Search over strain along [001] under uniaxial stress for a wanted density of Sc7InN8 (P2/m)

Which strain along [001] under uniaxial stress gives Sc7InN8 (P2/m) a density of 5.00 g/cm³ within 0.01 g/cm³? Runs with PET-OMAD-S in UPET 0.3.1 answer this. Runs are possible only at -3.6, -2.4, -1.2 and 0 %.

The first run, at -3.6 %, gives 5.08 g/cm³.
As stretching a crystal usually lowers its density, a value that is too high points to -2.4 %. That run gives 5.04 g/cm³.
By a straight line through the last two runs, the target lies at about -1.2 %. Run at -1.2 %, the nearest available: 5.00 g/cm³.
That matches 5.00 g/cm³ within tolerance, and the search stops here, after three runs.